Our target is an effective hole mass of 0.28 mₑ, with a tolerance of 0.05 mₑ, somewhere among 8 crystals of two elements. We calculate the candidates one by one with PBEsol in VASP.

For each candidate, the band gap is already available from earlier calculations. The values are as follows.

| candidate | structure | band gap (eV) |
|---|---|---|
| CsO | Immm | 1.7 |
| AuBr | I4_1/amd | 1.7 |
| B2Te5 | I4/m | 0.6 |
| LiH | rock salt | 2.7 |
| Si3Ge11 | R3m | 0.3 |
| B6Sb | R-3m | 2.0 |
| AlH3 | R-3c | 2.4 |
| MgO | R-3m | 4.0 |

Among crystals of two elements, a larger band gap has mostly gone with a larger effective hole mass in earlier results, and the search uses this to choose the next candidate.

First up is MgO, with a result of 1.49 mₑ.

That is too high, so the next candidate has a smaller band gap: CsO, with 1.7 eV. It gives 1.51 mₑ.

With CsO, the value moved away from the target instead of toward it. The band gap alone does not decide the outcome, and we continue. Since the value is too high, we pick Si3Ge11, whose band gap is smaller at 0.3 eV. The calculation gives 0.07 mₑ.

A straight line through the last two results puts the target at a band gap of about 0.5 eV. Of the candidates left, B2Te5 comes nearest (0.6 eV), and it gives 0.29 mₑ.

Since this matches 0.28 mₑ within the tolerance, the search ends with this crystal.